Among 15 crystals of space group P3m1, one with a minimum direct gap of 0.68 eV is wanted, to within 0.10 eV. The minimum direct gap is obtained for each candidate in turn with AM05, using Quantum ESPRESSO 7.5.

Earlier calculations provide the formation energy of every candidate, as listed in the following table.

```
candidate,formation energy (eV/atom)
ZnSiN2,-0.51
La2LuYO6,-3.41
LuYO3,-3.55
LaScO3,-3.30
Ca2SbI,-1.24
Mg2Hg2SeS3,-0.69
Ca2BiI,-1.13
MgZnS2,-1.02
MgHgS2,-0.72
La2YAlO6,-2.99
MgBeCd2Te4,-0.41
La2YScO6,-3.33
MgBeHg2Te4,-0.28
GaInBP3,-0.02
MgZn2BeTe4,-0.43
```

In earlier results for crystals of space group P3m1, a smaller minimum direct gap was mostly found where the formation energy was higher. This relation, limited to crystals of space group P3m1, is used to select candidates.

1. The first calculation, for Mg2Hg2SeS3, yields 0.49 eV.
2. Too low, so the search moves to a lower formation energy. MgZnS2, at -1.02 eV/atom, yields 2.42 eV.
3. The last two results, taken on a straight line, point to a formation energy of about -0.72 eV/atom. Of those still untried, MgHgS2 (-0.72 eV/atom) lies closest, and it gives 0.73 eV.

The crystal sought has therefore been found, after three runs.